Out of 9 crystals that contain aluminium, which one has a band gap of 2.14 eV within 0.10 eV? Candidates are calculated one at a time with HSE06@PBE in GPAW 26.7.0 to answer this. Before these calculations, all structures had been relaxed with PBE.

The mean atomic mass is already known for every candidate and is listed below.

```
candidate    structure  mean atomic mass (u)
AlGa3Sb2P2        Pmm2                  67.7
AlInP2            Ima2                  50.9
Al4GaAs2P3        Imm2                  42.0
Al2O3              R3m                  20.4
Al2CO            P-6m2                  20.5
LuYAl2O6        P4/mmm                  41.4
TaNbAl2N4O2         P1                  41.6
Y2Al2GaInN6         P1                  41.7
Al2InN3          P-3m1                  35.1
```

For crystals that contain aluminium, earlier results show that the band gap is mostly smaller where the mean atomic mass is higher, so the search follows that trend. Al2O3 was calculated first and gives a band gap of 5.76 eV. Being too high, this calls for a candidate with a mean atomic mass that is higher. AlInP2, at 50.9 u, gives 2.19 eV. This is the one we were after, which ends the search after two runs.